**Which of the crystals that contain nitrogen comes closest to the wanted effective hole mass**

The search concerns 11 crystals that contain nitrogen. The aim is to find one with an effective hole mass of 0.664 mₑ ± 0.010 mₑ, calculating the candidates one at a time with LDA in CP2K 2026.2. Values of the minimum direct gap from earlier calculations are given below for all candidates.

| candidate | minimum direct gap (eV) |
|---|---|
| B4PN3 (Pmm2) | 1.190 |
| ZnSiN2 (R-3m) | 2.848 |
| ZrBrN (Pmmn) | 1.713 |
| GaB3As2N2 (Pmm2) | 1.124 |
| ScAlN2 (P-6m2) | 2.017 |
| Sc2GaBN4 (Pm) | 1.752 |
| Sc3Al2InN6 (C2) | 1.690 |
| GaB2PN2 (P3m1) | 1.430 |
| Y2InN3 (I4/mmm) | 0.602 |
| YScAl2N4 (Cm) | 1.642 |
| Si2GeSn3N8 (Cm) | 1.423 |

For crystals that contain nitrogen, earlier results indicate that the effective hole mass is mostly larger where the minimum direct gap is larger. This serves as a guide.

The calculation for GaB2PN2, the first candidate, yields 0.380 mₑ.

To raise the value, a candidate with a larger minimum direct gap is taken: ScAlN2, at 2.017 eV. The result is 0.402 mₑ.

Since the value is too low, the search moves to a larger minimum direct gap. ZnSiN2, with 2.848 eV, gives 0.660 mₑ.

The result matches the target of 0.664 mₑ within the tolerance. This crystal is the one looked for.